# Which of the crystals that contain magnesium meets a set maximum zone-centre phonon frequency without LO shift

We search 12 crystals that contain magnesium for one with a maximum zone-centre phonon frequency without LO shift of 344.1 cm⁻¹, within 20.0 cm⁻¹, computing candidates one by one with PBEsol in VASP 6.6.1.

The table below lists the mean atomic mass of each candidate, which is already known.

| candidate | structure | mean atomic mass (u) |
|---|---|---|
| Mg4ZnO5 | Immm | 24.3 |
| La2MgS4 | spinel | 61.5 |
| MgZn2O3 | R3 | 33.8 |
| MgCd2S3 | Imm2 | 57.6 |
| Mg2SiO4 | P-3m1 | 20.1 |
| MgZn3O4 | I-42m | 35.6 |
| MgGaInO4 | R3m | 39.0 |
| Sr2Mg3As2O2 | I4/mmm | 47.8 |
| MgCd4Te2Se3 | R3m | 96.6 |
| Mg2HfTiO6 | I4/m | 37.1 |
| Mg3CdTeS3 | P3m1 | 51.1 |
| MgHfAl2O6 | P4/mmm | 35.3 |

The choice is guided by earlier results for crystals that contain magnesium: where the mean atomic mass is higher, the maximum zone-centre phonon frequency without LO shift is mostly lower.

For MgCd4Te2Se3, the first candidate, the result is 259.5 cm⁻¹. With the result too low, we turn to La2MgS4, which has a lower mean atomic mass (61.5 u). Result: 297.4 cm⁻¹. Below target, so we choose a lower mean atomic mass. MgCd2S3 (57.6 u) gives 339.6 cm⁻¹. Target met: MgCd2S3 yields 339.6 cm⁻¹, using three runs in total.